Using PET-OMAD-S in UPET, we search for the pressure at which the density of CdCu4HgSn2Te8 (Amm2) equals 7.19 g/cm³ within 0.04 g/cm³. You can only run the calculation at the following settings: 0, 2, 4 and 8 GPa.

The first run, at 0 GPa, gives 6.40 g/cm³.

So far the value is too low. Since pressure raises the density, the next run uses 2 GPa, which gives 6.64 g/cm³.

Fitting a straight line through the last two runs gives about 6.6 GPa for the target. The next run is therefore at 8 GPa, the nearest available setting, and gives 7.22 g/cm³.

The result is within the tolerance, and the search is finished after three runs.